# Screening crystals of space group R-3m by formation energy

Which of 14 crystals of space group R-3m has a formation energy of −0.4055 eV/atom, within 0.1000 eV/atom? We calculate the formation energy for one candidate at a time, using MACE-MPA-0 in MACE 0.3.16.

For every candidate, the mean nearest-neighbour distance is already known from earlier calculations. Here they are.

| candidate | mean nearest-neighbour distance (Å) |
|---|---|
| Pb2SO | 2.755 |
| Zr4HfCN4 | 2.290 |
| Ca2MgP2O8 | 1.700 |
| Rh3Sn2S2 | 2.462 |
| YGaN2 | 2.270 |
| Ca2Ga2HgO6 | 1.931 |
| Zr2AlRh4Sb | 2.664 |
| Sn2TeSe | 3.078 |
| Hf5P4C | 2.514 |
| La4ZrHf3O14 | 2.166 |
| LiTiO2 | 2.090 |
| SrCaO2 | 2.487 |
| Nb4AlN5 | 2.156 |
| Cu5Pt | 2.430 |

We can make use of earlier results for crystals of space group R-3m. In those, the mean nearest-neighbour distance and the formation energy mostly rise together, so a larger mean nearest-neighbour distance points to a higher formation energy.

We start the search with Nb4AlN5 and obtain −0.9562 eV/atom. We are below the target, so the next crystal should have a larger mean nearest-neighbour distance. Zr4HfCN4 fits, with 2.290 Å, and gives −1.6143 eV/atom. The rule of thumb fails for Zr4HfCN4. Its result lies further from the target, so the mean nearest-neighbour distance does not tell the whole story. We go on. We are below the target, so the next crystal should have a larger mean nearest-neighbour distance. Zr2AlRh4Sb fits, with 2.664 Å, and gives −0.8158 eV/atom. Following the straight line through the last two results leads to a mean nearest-neighbour distance near 2.856 Å. The best match left is Pb2SO, at 2.755 Å. Its value is −0.7362 eV/atom. The result falls short of the target. So we look for a larger mean nearest-neighbour distance and take Sn2TeSe, with 3.078 Å. Its result is −0.3690 eV/atom. This crystal meets the target of −0.4055 eV/atom. The search took five runs.